A search among crystals of space group Pm-3m for a given transverse speed of sound: progress report

We are looking for a crystal among 11 crystals of space group Pm-3m whose transverse speed of sound is 4.120 km/s, to within 0.050 km/s. Each candidate is calculated with rigid-ion Morse in LAMMPS, one after the other.

We start from the volume per atom of each candidate, which earlier calculations provide:

```
candidate,volume per atom (Å³)
BaMg3O4,13.3
MgNi3O4,9.3
Ba3MgO4,18.9
MnZn3O4,9.5
Sr3MgO4,15.6
Ca3ZnO4,12.8
ZnNi3O4,9.2
CaZn3O4,10.6
SrMg3O4,12.0
Sr3ZnO4,15.6
Ba7CaSn8O24,13.9
```

A useful guide comes from earlier results for crystals of space group Pm-3m: where the volume per atom is larger, the transverse speed of sound is mostly lower.

The search begins with MnZn3O4, with a transverse speed of sound of 3.824 km/s. Since the value is too low, we picked ZnNi3O4, which has a smaller volume per atom of 9.2 Å³. The result is 4.100 km/s. This is within the tolerance, so this crystal is the one sought.